# A search over the pressure for a chosen change in volume per atom of Mg2TiGeO6 (R3)

At which pressure does the change in volume per atom of Mg2TiGeO6 (R3) reach -7.80 %, within 0.30 %? We answer this with a series of PET-OMat-S calculations in UPET. Runs were possible at 5, 10, 15 and 20 GPa and at no other settings, which limits the question to these points.

Starting at 20 GPa, the calculation returns -9.57 %. With the first run at a limit of the range and its value too low, the search could move in one direction only. It turned next to 15 GPa, and the result was -7.60 %.

This meets the target of -7.80 % within the tolerance, and the search stops. By interpolation between the runs, the setting for exactly -7.80 % is about 15.51 GPa.